For HfO2 (P2_1/c), the biaxial strain in the (001) plane is varied until the density comes within 0.01 g/cm³ of 10.39 g/cm³. All runs use r2SCAN in VASP. The choice of setting is limited to -2.25, -1.5, -0.75 and 0 %.

First run: 10.24 g/cm³ at 0 %. The last result was too low. The choice of the next setting follows from the fact that stretching a crystal usually lowers its density. That setting is −0.75 %. It yields 10.32 g/cm³. The next setting comes from a straight line through the last two runs, which gives about −1.41 %. The nearest available choice is −1.5 %. The run there gives 10.40 g/cm³. The search ends here, after three runs. The result is within the tolerance.